## Finding the share of Zn replaced by Mg that gives Zn2SnO4 (spinel) a chosen bulk modulus

We want to know at which share of Zn replaced by Mg the bulk modulus of Zn2SnO4 (spinel) comes to 142.28 GPa, allowing a deviation of 0.50 GPa. Calculations with PBE in the unnamed code give the answer. You may choose only among 0, 25, 50, 75 and 100 %, since no other settings can be run.

A first calculation at 25 % yields 147.07 GPa. We are above the target, but one run cannot tell us the direction. A second run at 75 % gives 142.13 GPa. That is close enough to 142.28 GPa, and no further runs are needed.